Calculations with rSCAN in VASP are used to determine the biaxial strain in the (0001) plane at which the in-plane stress of Al2AsP (R3m) equals -1.4 GPa, within a tolerance of 0.2 GPa. Calculations can be carried out only at the following settings: -1, -0.5, +0.5 and +1 %.

At +0.5 %, the calculation yields 0.9 GPa.
It is known that more stretching needs more tensile stress. With the present value too high, the search therefore continues with -0.5 %, and the result is -1.0 GPa.
Since the previous step did not go far enough, the search continues at -1 %, with the result -2.0 GPa.
No available setting meets the tolerance. The target of -1.4 GPa falls between the results for the neighbouring settings -1 % and -0.5 %, and the closest result is that of -0.5 %, namely -1.0 GPa. Linear interpolation between the two places the target at about -0.70 %.